Tuning the lattice parameter a of Al2AsP (Pm) through the share of As replaced by Sb

This section asks which share of As replaced by Sb gives Al2AsP (Pm) a lattice parameter a of 7.15 Å, within 0.02 Å. Each run is an r2SCAN calculation in VASP. Runs can be carried out at 0, 33.3, 66.7 and 100 % but not in between or beyond these settings.

We start at 33.3 %, which gives 6.93 Å. Since the result is too low and the direction is not yet known, a second run at 100 % is needed. It yields 7.14 Å. Since this lies within the tolerance, no further runs are needed.